Which of the crystals that contain aluminium has the minimum direct gap we are after?

Out of 10 crystals that contain aluminium, which one comes to a minimum direct gap of 5.08 eV, within 0.10 eV? We check the candidates one after another with WC in SIESTA. The crystal structures were relaxed beforehand with PBE, a different method from the one used for these values. Each candidate's mean atomic mass is known in advance, as the table shows:

| candidate | structure | mean atomic mass (u) |
|---|---|---|
| AlGaInP3 | Cm | 51 |
| AlP | zinc blende | 29 |
| Al2Ga3P5 | I-4m2 | 42 |
| Y3AlN4 | C2/m | 44 |
| AlGa2N3 | P-3m1 | 35 |
| Sc3AlN4 | C2/m | 27 |
| YAl3Ga2N6 | P3m1 | 33 |
| ScAl3O6 | R3 | 22 |
| Ga3AlN4 | C2/m | 37 |
| MgZnAl4O8 | F-43m | 23 |

Earlier results for crystals that contain aluminium offer a useful guide: those with a higher mean atomic mass mostly have a smaller minimum direct gap.

Y3AlN4 goes first, and its minimum direct gap comes out at 1.10 eV. That is too low, so the next pick has a lower mean atomic mass: MgZnAl4O8, at 23 u. It gives 4.31 eV. That falls short of the target, which points to a lower mean atomic mass. The choice is ScAl3O6, with a mean atomic mass of 22 u, and it comes out at 5.13 eV. So this is the crystal we set out to find, and it took three runs to get there.